A hunt through crystals that contain cadmium for a given volume per atom

Which of 9 crystals that contain cadmium has a volume per atom of 27.852 Å³, within 0.600 Å³? We calculate the volume per atom for one candidate at a time, with r2SCAN in the unnamed code.

Here are the candidates with their mean atomic mass, which is already known.

| candidate | structure | mean atomic mass (u) |
|---|---|---|
| ZnCd5O6 | Amm2 | 60.3 |
| ZnCd2Ag | Heusler | 99.5 |
| CdAg2GeTe4 | I-42m | 113.9 |
| MnCdTeSe | Cm | 93.5 |
| Zn4CdTe4Se | Imm2 | 96.3 |
| CdTe | P3_221 | 120.0 |
| CdO | P4_2/mmc | 64.2 |
| SrCd2P2 | P-3m1 | 74.9 |
| LaCdIr | P-62m | 147.8 |

The choice follows a trend seen in earlier results for crystals that contain cadmium. In these crystals, the volume per atom mostly rises with the mean atomic mass. A higher mean atomic mass usually means a larger volume per atom.

We start with ZnCd5O6. The result is 14.649 Å³. To bring the value up, we need a higher mean atomic mass. CdAg2GeTe4 has 113.9 u and gives 32.260 Å³. Fitting a straight line to the last two results gives a mean atomic mass of about 100.5 u. So ZnCd2Ag is next, at 99.5 u. Its result is 18.248 Å³. So the search comes up empty. The wanted mean atomic mass should sit between 99.5 u and 113.9 u. That follows from the results so far and from the rule that guided the search. But none of the remaining candidates lies in that range. The closest was CdAg2GeTe4, with 32.260 Å³.